### Tuning the mean nearest-neighbour distance of HfSeS (P2/m) by strain along [001] under uniaxial stress

The mean nearest-neighbour distance of HfSeS (P2/m) is to reach 2.584 Å, within 0.001 Å, by a suitable choice of strain along [001] under uniaxial stress. Calculations with PBE+D3(BJ) in VASP find it. The available settings are limited to -1, -0.5, 0, +0.5 and +1 %.

We begin at -1 % and obtain 2.573 Å. Because stretching a crystal usually moves its atoms apart, a result that is too low calls for 0 % next. It gives 2.580 Å. By a straight line through the last two runs, the target lies at about +0.57 %. Running +0.5 %, the closest available, yields 2.582 Å. A straight line through the last two runs reaches the target at about +1.00 %. The nearest available setting is +1 %, which gives 2.584 Å. This is within the tolerance, and the search stops here, after four runs.